# Birefringence of SrCa2As2 (P-3m1) as a function of biaxial strain in the (0001) plane

This section finds, by r2SCAN calculations in the unnamed code, the biaxial strain in the (0001) plane at which the birefringence of SrCa2As2 (P-3m1) comes within 0.001 of 0.087. Calculations are available only at -2.4, 0, +1.2 and +2.4 %.

Run 1: 0 %, result 0.080. Too low, and with a single point the direction is undetermined. A second run at +2.4 % yields 0.090.

The straight line through the previous two results meets the target at roughly +1.7 %, so the next run is at +1.2 %, the closest setting available. It gives 0.085. Between the adjacent settings +1.2 % and +2.4 % the result passes the target 0.087, but neither value is within the tolerance. The nearest result belongs to +1.2 % and is 0.085. Interpolating linearly, the target would be reached at about +1.7 %.